We search 13 crystals of space group P1 for one with a formation energy of -0.3960 eV/atom (to within 0.0700 eV/atom), calculating candidates one by one with PBE in VASP. We start from the volume per atom of the candidates, as found in earlier calculations.

```
candidate        volume per atom (Å³)
Mg4ZrSi2SnN8                     12.4
Hf2TiGeO8                        10.9
Nb8As5P3                         17.1
BaSrLi2B6S12                     22.5
SnPbTeSe                         32.5
CaZnCd2O4                        16.0
Si2GePbN4O2                      14.4
Al5In3As4P4                      24.1
TlAgTeS                          31.1
Al5Sb3AsP                        26.7
RbKIn2B2P4H2O18                  12.8
HoMn6S8                          15.9
Mg2WMoH4O10                      12.3
```

Since earlier results for crystals of space group P1 mostly pair a larger volume per atom with a higher formation energy, we choose candidates accordingly. Our first calculation, for RbKIn2B2P4H2O18, yields -2.1212 eV/atom. Since the value falls short, we try Al5Sb3AsP, whose volume per atom is larger at 26.7 Å³. It gives -0.2972 eV/atom. Fitting a straight line to the last two results gives a volume per atom near 25.9 Å³. Running Al5In3As4P4, at 24.1 Å³, yields -0.4168 eV/atom. This crystal fits the search, and no further candidates need to be checked.